Which of 9 crystals of space group P-6m2 that contain carbon has a density of 7.19 g/cm³, within 0.30 g/cm³? Density is calculated one candidate at a time with AM05 in VASP.

Candidates and their known mean atomic mass:

```
candidate   mean atomic mass (u)
Sc2CO                      29.48
Nb4MoC2N3                  53.36
Ti2TaSiC2                  54.80
K2Zn2CO                    39.49
Ge2SnC                     69.00
Hf4AlGeC2                 104.70
Ta4AlGeC2                 105.93
Cd3Sn3B2C2                 73.90
Cd3Pb3B2C2                100.45
```

The choice is guided by earlier results for crystals of space group P-6m2 that contain carbon: where the mean atomic mass is higher, the density is mostly higher.

1. Beginning with K2Zn2CO, the result is 3.52 g/cm³.
2. The value lies below the target, and a candidate with a higher mean atomic mass is taken: Cd3Sn3B2C2 (73.90 u), which gives 7.01 g/cm³.

This is the crystal sought, found after two runs.